### Finding the share of Si replaced by Ge that gives Si3Sn (Fmm2) the lattice parameter b I want

The aim is to locate the share of Si replaced by Ge for which the lattice parameter b of Si3Sn (Fmm2) comes to 9.9044 Å within 0.0100 Å, using GFN1-xTB in tblite 0.8.0. Only 0, 33.3, 66.7 and 100 % are available as settings for the runs.

At 0 %, the first result is 9.7794 Å. The first run used the setting at the very end of the range, and its result was too low, so the search continued with the settings on the only side left, beginning with 33.3 %. It gave 9.8301 Å. A straight line through the last two runs reaches the target at about 82 %. The nearest available setting is 66.7 %, which gives 9.9078 Å. That is within the tolerance of the target, so the search stops here.